Runs with LDA in SIESTA determine at which share of Ga replaced by Al the volume per atom of Ga4In4Se5S3 (Pm) comes to 25.000 Å³, within 0.001 Å³. Calculations are available only at 0, 25, 50, 75 and 100 %.

A first run at 75 % gives 25.046 Å³. The result exceeds the target, but one run cannot show the direction. A second run, at 100 %, yields 25.088 Å³. By linear estimate from the last two runs, the target lies at about 48 %. The run at 50 %, the nearest setting available, gives 25.003 Å³. The last step went the right way but not far enough, so 25 % is next. It gives 25.000 Å³. The result is within tolerance, which ends the search after four runs.